Calculations with PBEsol in VASP 6.6.1 were run one candidate at a time to find which of 15 crystals of space group Immm had a formation energy of −1.90 eV/atom, within 0.09 eV/atom. The table below gives the mean atomic mass of every candidate, which was known beforehand.

```
candidate   mean atomic mass (u)
Co2RuSi6                   43.05
SiGeSn2O8                  38.84
NiCuAu2Sn2                125.60
V2MoSnO8                   37.04
TaNb2C3                    67.13
AgPt2AsO4                  79.62
Ag5I2Cl3                   89.95
TiNb3O8                    37.88
In3Cu                     102.00
CdPb2Se2S                 119.47
Ni2W3                     133.78
Ta2Nb3C5                   70.07
ZrVB4                      30.90
Li9SbAs2                   27.84
Co2NiSi6                   38.34
```

Among crystals of space group Immm, earlier results indicated that the formation energy was mostly higher where the mean atomic mass was higher. The search was guided by this.

The first candidate was V2MoSnO8, whose formation energy came out at −2.11 eV/atom. Because the last result was too low, Co2RuSi6, with a higher mean atomic mass of 43.05 u, was calculated next and gave −0.49 eV/atom. Since the value was too high, the next candidate had a lower mean atomic mass. This was TiNb3O8, with a mean atomic mass of 37.88 u, and it gave −2.77 eV/atom. The value fell short of the target, so the search turned to a crystal with a higher mean atomic mass, SiGeSn2O8 at 38.84 u. The result was −1.95 eV/atom. This crystal met the requirement, and no further candidates were checked.